At which strain along [1-100] under uniaxial stress does the mean nearest-neighbour distance of In6Sb2P3N (P3m1) reach 2.5145 Å, within 0.0006 Å? Calculations with r2SCAN in VASP can answer this. Runs were possible at a fixed set of settings only. These were -2.4, -1.6, -0.8 and 0 %.

The search begins at 0 %, with a result of 2.5188 Å. The search tries -1.6 % next and gets 2.5099 Å. The reason for this choice is simple. The value was too high, and stretching a crystal usually moves its atoms apart.

A straight line through the last two runs hits the target at about -0.77 %. The nearest available setting is -0.8 %. It gives 2.5141 Å. The target is reached, and the search ends after three runs.